At what share of Te replaced by Se does the lattice parameter b of ZnCd3Te3S (Amm2) reach 8.597 Å, to within 0.020 Å? Calculations with PET-OMat-S+D3(BJ) in UPET 0.3.1 answer the question. Any answer has to come from a short list, since runs are available at 0, 33.3, 66.7 and 100 % and nowhere in between.

Starting at 0 %, we obtain 8.921 Å.
The search began at an extreme setting, and the result came out too high. That leaves settings on one side only. Trying 66.7 % next gives 8.598 Å.
The result is within the tolerance, so the search finishes after two runs.